Selecting among crystals of two elements by density

Which of 9 crystals of two elements has a density of 6.65 g/cm³, within 0.30 g/cm³? We answer this by calculating the density of one candidate after another with LDA in the unnamed plane-wave code.

For each candidate, the mean atomic mass is available in advance, as listed below.

```
candidate    structure  mean atomic mass (u)
Ga2O3             R-3c                    37
CsI          rock salt                   130
SiO2             P2_13                    20
CO2           P4_32_12                    15
RbAu         CsCl type                   141
YAu          CsCl type                   143
BiSb         rock salt                   165
HgTe       zinc blende                   164
PtAs2             Pa-3                   115
```

Earlier results for crystals of two elements link a higher mean atomic mass to a higher density in most cases, and the candidates are chosen accordingly.

1. For CO2, the first candidate, the density comes out as 3.35 g/cm³.
2. Being below the target, the result calls for a higher mean atomic mass. The next candidate, Ga2O3 at 37 u, gives 6.62 g/cm³.

This crystal is therefore the one sought, found after two runs.